### A search among crystals that contain niobium for a given effective electron mass

We look for a crystal among 14 crystals that contain niobium whose effective electron mass is 0.714 mₑ, to within 0.060 mₑ. Each candidate is calculated in turn with PBEsol, using GPAW.

The following table lists the band gap of each candidate, taken from earlier calculations.

| candidate | band gap (eV) |
|---|---|
| NbCoGe (half-Heusler) | 1.09 |
| Nb2Pd3Se8 (Pbam) | 0.44 |
| LiNbS2 (P6_3/mmc) | 0.65 |
| TaNbAl2S8 (C2) | 1.45 |
| Li2NbBiO6 (R3) | 1.39 |
| NaNbO3 (Amm2) | 2.15 |
| Cs2NbSbO6 (Fm-3m) | 1.38 |
| NbAlO4 (P-42_1m) | 2.71 |
| TiNbAlO6 (P4_2nm) | 1.89 |
| NbNO (P2_1/c) | 1.56 |
| Nb4Co4Si3Ge (P-43m) | 0.86 |
| NbPb2BiO6 (Amm2) | 1.50 |
| Li3NbTeS3 (R3m) | 2.22 |
| YNbO4 (Cmmm) | 2.31 |

In earlier results for crystals that contain niobium, crystals with a larger band gap were mostly found to have a larger effective electron mass. This is taken into account when selecting the next candidate.

The first candidate is Li3NbTeS3, and its effective electron mass comes out as 1.703 mₑ. The result lies above the target. We therefore move to a smaller band gap and calculate NbCoGe (1.09 eV), which yields 0.239 mₑ. A straight line through the last two results places the target at a band gap of about 1.46 eV. The closest remaining candidate is TaNbAl2S8 (1.45 eV), which gives 0.732 mₑ. This crystal is the one sought, and the search ends with three runs in total.